# Screening crystals that contain zirconium for a target minimum direct gap

Here we search 9 crystals that contain zirconium for a minimum direct gap of 2.41 eV, allowing 0.08 eV either way. Every calculation is a PBEsol run in Quantum ESPRESSO 7.5, made for one candidate before moving on.

From earlier calculations, the formation energy of each candidate is already known, as listed below.

```
candidate        structure  formation energy (eV/atom)
ZrHfSn2O8             P422                     -2.6009
Zr3Sn3N8              Imm2                     -0.7331
Zr3Si3N8              R-3m                     -1.1415
ZrGeO4              Pmn2_1                     -2.5539
ZrAlAu        half-Heusler                     -0.5921
ZrTiGe2O6             I4mm                     -2.2721
ZrWMoO8                 Cm                     -2.4513
ZrHfTiPb3O9           P3m1                     -2.5216
Zr2HfSi2GeN8            Cm                     -1.0294
```

Among crystals that contain zirconium, a higher formation energy has mostly gone with a smaller minimum direct gap in earlier results, and this guides which candidate to try.

We begin with ZrHfTiPb3O9, and its minimum direct gap is found to be 2.81 eV.

That is too high, so we turn to a crystal with a higher formation energy: ZrTiGe2O6, whose formation energy is -2.2721 eV/atom. It gives 2.59 eV.

To bring the value down, we move to Zr3Si3N8, whose formation energy of -1.1415 eV/atom is higher. Its result is 1.47 eV.

Taking the results so far together with the rule that has guided the search, the crystal we are looking for should have a formation energy between -2.2721 eV/atom and -1.1415 eV/atom. None of the candidates not yet tried falls within that range, so the search ends here. The closest result was that of ZrTiGe2O6, at 2.59 eV.